We wish to determine the biaxial strain in the (110) plane that brings the volume per atom of InAs (zinc blende) to 30.34 Å³, to within 0.05 Å³. The calculations are made in SIESTA 5.4.2 with PBE. The available settings are limited to 0, +0.75, +1.5 and +2.25 %, and the answer must be sought among these.

Our starting point is 0 %, which gives 30.08 Å³. The value so far is too low. We know that stretching a crystal usually gives it more volume, so the next setting to try is +0.75 %. It gives 30.37 Å³. The value of 30.37 Å³ at +0.75 % lies within the tolerance of the target, 30.34 Å³, so no further runs are required. The search took two runs. If we interpolate between the results, we find that exactly 30.34 Å³ would be obtained at approximately +0.672 %.